### Dependence of the in-plane stress of NiCu3 (Cmmm) on biaxial strain in the (100) plane

Calculations with PBEsol in SIESTA are used to find the biaxial strain in the (100) plane that gives NiCu3 (Cmmm) an in-plane stress of −6.37 GPa, with a tolerance of 0.90 GPa. Runs are available at -2.4, -1.2, +1.2 and +2.4 % and at no intermediate or further settings.

At +1.2 %, the first calculation gives 3.59 GPa. So far the result is too high. From physics, more stretching needs more tensile stress. Accordingly, −1.2 % was run next, and it gave −4.01 GPa.

A linear estimate from the last two results gives about −1.9 %. The closest setting that can be used is −2.4 %, and it gives −8.56 GPa. The target of −6.37 GPa lies between the results for −2.4 % and −1.2 %, which are neighbouring settings, but neither result is within the tolerance. The closest is −2.4 %, with −8.56 GPa. A straight line between the two results reaches the target at about −1.8 %.